For GaAlP2 (P3m1), the biaxial strain in the (11-20) plane is sought at which the density comes to 3.26 g/cm³, with a tolerance of 0.01 g/cm³. Each run is an LDA calculation in CP2K 2026.2. Calculations are available only at -2.4, -1.2, 0, +1.2 and +2.4 %.

Beginning at 0 %, the calculation returns 3.31 g/cm³. It is known that stretching a crystal usually lowers its density. Given a result that is too high, the search continued with +2.4 %, which gave 3.20 g/cm³. A linear estimate from the last two runs places the target near +1.1 %. The closest setting that can be used is +1.2 %, and it yields 3.26 g/cm³. This lies within the tolerance, and the search ends after three runs.